Searching crystals of space group R3 that contain oxygen for a target mean nearest-neighbour distance

Which of 9 crystals of space group R3 that contain oxygen has a mean nearest-neighbour distance of 2.02 Å, within 0.01 Å? We calculate the mean nearest-neighbour distance for one candidate at a time, with PBEsol in VASP.

The table gives the known mean atomic mass of each candidate.

| candidate | mean atomic mass (u) |
|---|---|
| Li2HfTeO6 | 41.60 |
| Mn3SO6 | 29.29 |
| Li2TiTeO6 | 28.53 |
| Sc2FeRuO6 | 34.28 |
| NaLiZrMoO6 | 31.31 |
| AlBiO3 | 56.79 |
| SrCaTi2O6 | 31.94 |
| Li2ZrTeO6 | 32.87 |
| ZrCu2SiO6 | 34.24 |

Earlier data on crystals of space group R3 that contain oxygen show a trend. Those with a higher mean atomic mass mostly also have a larger mean nearest-neighbour distance. We let this trend guide the search. We start with Sc2FeRuO6. The result is 2.00 Å. Too low. Li2HfTeO6 has a higher mean atomic mass, 41.60 u. Its result is 1.95 Å. Li2HfTeO6 breaks the rule of thumb. Its result moves away from the target. The mean atomic mass alone does not decide. We continue. We need a higher value, so we move to a higher mean atomic mass. AlBiO3 has 56.79 u and gives 2.02 Å. So this crystal is the one we want. The search ends.